Finding the strain along [110] under uniaxial stress that gives Rb3K3Au2O2 (P-4m2) the density we want

This example shows how to search for the strain along [110] under uniaxial stress that brings the density of Rb3K3Au2O2 (P-4m2) to 4.031 g/cm³, within 0.004 g/cm³. Each run is a SevenNet-l3i5 calculation in SevenNet. We are limited to a fixed set of settings here, namely -2.4, -1.2, 0, +1.2 and +2.4 %, so no other values can be chosen.

We begin at 0 %, which gives 4.053 g/cm³. With the value currently too high, we can use the fact that stretching a crystal usually lowers its density. This points us to +2.4 %, which gives 4.011 g/cm³. Fitting a straight line to the last two runs puts the target at about +1.3 %. Running at the nearest available setting, +1.2 %, we obtain 4.032 g/cm³. This lies within the tolerance, so the search is finished after three runs.

The table below lists every run described above, in the order in which they were carried out.

| strain (%) | density (g/cm³) |
|---|---|
| 0 | 4.053 |
| 2.4 | 4.011 |
| 1.2 | 4.032 |